# Search over share of La replaced by Pb for a given mean nearest-neighbour distance of LaTe (rock salt)

The aim of this series of runs is to find the share of La replaced by Pb at which the mean nearest-neighbour distance of LaTe (rock salt) reaches 3.266 Å, within 0.003 Å. Each run is a rev-vdW-DF2 calculation in CP2K 2026.2. Runs can be carried out at 0, 25, 50 and 75 % and at no other settings.

Starting at 75 %, the value obtained is 3.297 Å. The search began at one end of the settings, where the result turned out too high. Only one direction was left open after that, and the following run, at 25 %, gave 3.265 Å. This is within the tolerance of the target, so the search ended here after two runs. An interpolation between the runs places the setting for exactly 3.266 Å at about 26.6 %.